# Screening crystals that contain zinc by elastic constant C44

Goal: find, among 12 crystals that contain zinc, a crystal whose elastic constant C44 is within 3.00 GPa of 37.43 GPa. The elastic constant C44 of each candidate is calculated separately with SevenNet-0 in SevenNet 0.13.0.

Values of formation energy from earlier calculations are available for all candidates and are shown in the following table.

```
candidate           formation energy (eV/atom)
Zn5PbSe6 (P3m1)                        -0.6592
Mg4ZnCdO6 (P-3m1)                      -2.1947
Mg4ZnO5 (R-3m)                         -2.4524
ZnHgTeS (R3m)                          -0.3120
Zn3Cd3Se2S4 (P3m1)                     -0.6826
Zn2Al2CdO6 (R3m)                       -1.9872
TiZnO3 (R-3c)                          -2.3637
MgZn4CdO6 (P3m1)                       -1.5672
Mg2ZnCd2Te5 (R3m)                      -0.6491
ZnNiAg (P-62m)                          0.0233
ZnCuSe2 (R3m)                          -0.3945
Zn5PbTe6 (P3m1)                        -0.4579
```

Among crystals that contain zinc, a higher formation energy has mostly gone with a lower elastic constant C44 in earlier results, and the search uses this as a guide. The search begins with TiZnO3, which gives 79.56 GPa. Too high. Next is Zn3Cd3Se2S4, whose formation energy is higher at -0.6826 eV/atom. Result: 15.74 GPa. The result falls short of the target. Moving to a lower formation energy, we take MgZn4CdO6 (-1.5672 eV/atom), which gives 26.34 GPa. That is too low, so a crystal with a lower formation energy comes next: Zn2Al2CdO6, with a formation energy of -1.9872 eV/atom. It gives 35.43 GPa. This is the crystal the search was looking for.